The aim of this search is to find which of 12 crystals of three elements has a mean nearest-neighbour distance of 1.27 Å, within 0.06 Å. The mean nearest-neighbour distance is calculated for one candidate at a time with rVV10 in VASP. The table below gives the known mean atomic mass for every candidate.

```
candidate,mean atomic mass (u)
PTeS2 (P1),56
In2PN (P-6m2),69
ReMoO6 (Amm2),47
MgH6C2 (P2_1/c),6
H3CCl (P2_1/c),10
ScB2N3 (R32),18
Ge4SeS3 (R3m),58
NiH2O2 (P-3m1),19
ZnPb2F6 (I4/mmm),66
CoH2O2 (C2/m),19
GePbSe2 (P4/mmm),109
H8C14N (C2/c),8
```

Within crystals of three elements, earlier results suggest that the mean nearest-neighbour distance is mostly larger where the mean atomic mass is higher. The candidates are chosen with this in mind. The first candidate is In2PN, whose mean nearest-neighbour distance comes out as 2.35 Å. Since the value exceeds the target, the next candidate was chosen with a lower mean atomic mass. This is ScB2N3, at 18 u, and the result was 1.56 Å. The result lies above the target. Accordingly, H8C14N was selected, whose mean atomic mass of 8 u is lower. Its calculation yielded 1.17 Å. The last two results, taken on a straight line, point to a mean atomic mass of approximately 11 u. This is best matched among the remaining crystals by H3CCl, with 10 u. The result was 1.23 Å. This identifies the crystal sought, and no further candidates need to be examined.